# A crystal with a chosen transverse speed of sound among crystals that contain cobalt

The task in this entry is to find, among 10 crystals that contain cobalt, one whose transverse speed of sound is 1.75 km/s within 0.05 km/s. Each candidate is calculated separately with SevenNet-0 in SevenNet 0.13.0.

From earlier calculations, the candidates have the volumes per atom shown here.

\begin{tabular}{lr}
\hline
candidate & volume per atom (Å³) \\
\hline
V2Co (I4/mcm) & 12.698 \\
ZrHfCo4Si4 (Cmmm) & 13.485 \\
Hf3Co3SiGe2 (P-6) & 14.995 \\
Y2CoSn8 (P4/mmm) & 24.504 \\
TaNb3Co12 (Pmm2) & 12.069 \\
Rb2Co3S4 (Fmmm) & 21.199 \\
Co3Ni3Ir (R3m) & 11.732 \\
Ti3Co3Si2Ge (P-62m) & 13.313 \\
FeCoPt (Imm2) & 12.888 \\
MnFeCoPt (Pmmm) & 12.439 \\
\hline
\end{tabular}

Earlier results for crystals that contain cobalt show that those with a larger volume per atom mostly have a lower transverse speed of sound, and I use this to guide the choice. The first candidate is ZrHfCo4Si4, and its transverse speed of sound comes out as 2.70 km/s. Too high. I therefore pick Rb2Co3S4, whose volume per atom is larger at 21.199 Å³, and obtain 1.54 km/s. Since the result lies below the target, I choose a candidate with a smaller volume per atom. It is Hf3Co3SiGe2 (14.995 Å³), and the result is 2.09 km/s. The search ends without a match. From the results so far and the rule that guided the search, the wanted crystal should have a volume per atom between 14.995 Å³ and 21.199 Å³, but none of the untried candidates falls in that range. The closest result was that of Rb2Co3S4, at 1.54 km/s.